At which biaxial strain in the (100) plane does the density of TaWMo2P4 (Cm) reach 9.62 g/cm³? A deviation of 0.02 g/cm³ is allowed. The runs use SevenNet-0 in SevenNet. The settings at which a calculation may be performed are restricted to -2, -1, 0, +1 and +2 %.

Start at 0 %. The result is 9.49 g/cm³. So far the result was too low. It is known that stretching a crystal usually lowers its density. That pointed to −1 % as the next setting. The run gave 9.58 g/cm³.

The value moved toward the target. It did not reach it. A run at −2 %, further in the same direction, gives 9.68 g/cm³. Here the search stops without success. The results for −2 % and −1 % lie on either side of 9.62 g/cm³. No setting sits between these two. Neither result falls within the tolerance. Of the two, −1 % is closer, giving 9.58 g/cm³. A linear estimate places the target near −1.4 %.